Share of Pt replaced by Pd as a control parameter for the transverse speed of sound of Cs2Pt3S4 (Fmmm)

For Cs2Pt3S4 (Fmmm), the share of Pt replaced by Pd is sought at which the transverse speed of sound comes to 1.20 km/s, with a tolerance of 0.01 km/s. Each run is a PBEsol calculation in VASP. Calculations are available only at 0, 33.3, 66.7 and 100 %.

The initial run is made at 100 % and gives 1.39 km/s. A value that is too high at the extreme setting of the range leaves only one direction open. The search continued with 66.7 % and obtained 1.32 km/s. A straight line through the last two runs reaches the target at about 10 %. The nearest available setting is 0 %, which gives 1.19 km/s. The result is close enough to 1.20 km/s to lie within the tolerance, so the search stops here.

The table below lists all runs described above in the order in which they were carried out.

```
share replaced (%),transverse speed of sound (km/s)
100,1.39
66.7,1.32
0,1.19
```